The search covers 9 crystals of space group Pm and looks for a mean nearest-neighbour distance of 2.853 Å, allowing 0.020 Å. Candidates are calculated singly with PET-MAD-S 1.6, using UPET. For all candidates the mean atomic mass is known in advance, as the following table shows.

| candidate | mean atomic mass (u) |
|---|---|
| Si3Ge2SnC2 | 46.53 |
| Si3Ge5 | 55.93 |
| AlGa5As3PN2 | 54.95 |
| TaSbO5 | 54.67 |
| Mg2Zn2TeSeS2 | 56.26 |
| Ge4Bi3SbTe10 | 128.62 |
| MgZn3O4 | 35.56 |
| Al6Sb2AsP3 | 47.77 |
| Si8Ge7C | 46.57 |

Earlier results for crystals of space group Pm indicate that a higher mean atomic mass mostly goes with a larger mean nearest-neighbour distance, and the workflow uses this to choose among the candidates. The first candidate is Si3Ge5, whose mean nearest-neighbour distance comes out as 2.407 Å. This is too low, so the next candidate should have a higher mean atomic mass. The choice is Ge4Bi3SbTe10, whose mean atomic mass is 128.62 u, and it gives 2.840 Å. With this value the crystal meets the requirement, and no further candidates need to be calculated.